This section searches 11 films with (11-20) faces for an electron affinity of 4.381 eV within 0.100 eV. Each candidate is calculated in turn with vdW-DF2 in SIESTA 5.4.2. We use crystal structures that were relaxed beforehand with PBE. For each candidate, the band gap is already known from earlier calculations:

| candidate | crystal structure | film | band gap (eV) |
|---|---|---|---|
| ZnGeSeC(11-20) | R3m | 5.3 Å | 0.30 |
| B2PN(11-20) | R3m | 5.8 Å | 1.37 |
| LiNbO3(11-20) | R3c | 10.4 Å | 3.04 |
| MgSnN2(11-20) | P3m1 | 8.6 Å | 0.24 |
| Al5As3P2(11-20) | R3m | 8.0 Å | 1.54 |
| KCaCO3F(11-20) | P-6m2 | 10.3 Å | 3.92 |
| K2HCl(11-20) | R-3m | 4.3 Å | 3.49 |
| MnCdTe2(11-20) | R3m | 9.2 Å | 0.44 |
| Na3ICl2(11-20) | P-3m1 | 8.5 Å | 3.21 |
| ZnGeN2(11-20) | R3m | 4.8 Å | 0.49 |
| Ga2SbAs(11-20) | P3m1 | 8.4 Å | 0.97 |

Among films with (11-20) faces, a larger band gap mostly goes with a smaller electron affinity, according to earlier results. The search uses this to pick the next candidate.

1. We begin with KCaCO3F(11-20), which gives 1.970 eV.
2. To bring the result up, we take a crystal with a smaller band gap, namely Al5As3P2(11-20) at 1.54 eV. Its result is 4.072 eV.
3. From a linear estimate through the last two results, the target lies at a band gap of about 1.19 eV. The closest remaining crystal, B2PN(11-20) (1.37 eV), gives 4.307 eV.

The result matches the target within the tolerance, which identifies this crystal as the one sought.